The question addressed here is at which shear strain between [001] and [010] the mean nearest-neighbour distance of W3Mo5 (C2/m) comes to 2.7002 Å within 0.0020 Å. Calculations with PET-OMAD-S in UPET 0.3.1 provide the answer. Runs can be carried out at 0, +2.25, +4.5 and +6.75 %, and at no other setting.

At 0 %, the initial run gives 2.7159 Å. The value from the first run, made at the end of the available range, is too high. The search accordingly moves to the settings that remain on one side, beginning with +2.25 %, which gives 2.7001 Å. This is within the tolerance, and the search ends after two runs.